**Finding a prescribed density within crystals that contain tin**

Among 14 crystals that contain tin, we seek one with a density of 8.30 g/cm³ (within 0.20 g/cm³). Candidates are calculated singly, with PBE in VASP 6.6.1, until one meets this.

As a guide, the table below shows the mean atomic mass of each candidate, known beforehand.

```
candidate,structure,mean atomic mass (u)
CoNiSn4,P4/nmm,99
AgSn,Pmmn,113
SnSiO4,F222,35
Ni7Sn4,P-6m2,81
Li3Ag3Sn2,R3m,73
SiGe3Sn6,R3m,96
Mg4Hf2SiSnN8,P1,45
Si2SnC5,P3m1,29
MnInNiSn,F-43m,87
Sn3As4,Fd-3m,94
CdSn2Te2Se,P2_1/m,114
HfNb2SnO8,P-4m2,51
Si2Ge3Sn2C,R3m,65
GeSnC2,P6_3mc,54
```

For crystals that contain tin, previous results indicate that the density is mostly higher where the mean atomic mass is higher. The search makes use of this when choosing the next crystal.

1. For the first candidate, CoNiSn4, the density comes out at 8.06 g/cm³.
2. That is too low, so the next candidate is a crystal with a higher mean atomic mass: AgSn, whose mean atomic mass is 113 u. It gives 8.33 g/cm³.

AgSn meets the target with 8.33 g/cm³, after two runs.